At what pressure does the lattice parameter c of Ni3B (Pnma) reach 4.313 Å, within 0.003 Å? Calculations with PBEsol in VASP 6.6.1 are used to answer this. The available runs are limited to the settings 0, 3, 6 and 12 GPa.

Starting at 12 GPa, one obtains 4.267 Å. The last value was too low, and pressure usually shortens the lattice parameters. Accordingly, 3 GPa is tried next and yields 4.311 Å. This falls within the tolerance of the target, so the search ends.